### Which pressure gives SiO2 (Cc) the minimum direct gap I wanted

The question is at which pressure the minimum direct gap of SiO2 (Cc) reaches 6.397 eV, within 0.005 eV. I answered it with RPBE calculations in GPAW. The crystal structures come from a prior PBEsol relaxation. Runs are only possible at 0, 2, 4 and 6 GPa, so I'll stick to those.

First I tried 0 GPa. That gives 6.480 eV. With the first run placed at one end of the range of settings and its result too high, all remaining candidates lie on a single side. Among them, 4 GPa comes next, and it gives 6.379 eV. The target falls between 0 GPa and 4 GPa. At 2 GPa, between them, I get 6.396 eV. That falls inside the tolerance, and the search took three runs in total. Between the runs, an interpolation puts exactly 6.397 eV at about 1.98 GPa.